**Crystals that contain zinc: locating a crystal by its refractive index**

Target: refractive index equal to 2.322 within 0.040, among 13 crystals that contain zinc. Method PBEsol, code VASP 6.6.1, one candidate per run. The band gap of each candidate is known from earlier calculations:

```
candidate          structure  band gap (eV)
ZnSiO3                  Ibam            3.5
ZnSiN2                Pna2_1            3.4
MgZn3S4                P-43m            2.3
Zn2AlAgS4              I-42m            1.8
ZnGeO2                Pmc2_1            2.1
RbZnF3      cubic perovskite            3.6
CaZn2SeS2               Imm2            1.8
MgZn3Se4               I-42m            1.5
ZnGa4CdO8              F-43m            2.0
ZnS              zinc blende            2.1
Mg2Zn3CdS6              P31m            2.1
ZnBe3Se4                 R3m            2.0
ZnBeSe2                P-4m2            2.4
```

The choice is guided by earlier results for crystals that contain zinc, where a larger band gap mostly came with a lower refractive index. ZnS first: 2.462. Since the value is too high, a larger band gap is needed. MgZn3S4, with 2.3 eV, gives 2.351. That is close enough to 2.322 to be within the tolerance, so this crystal is the one sought.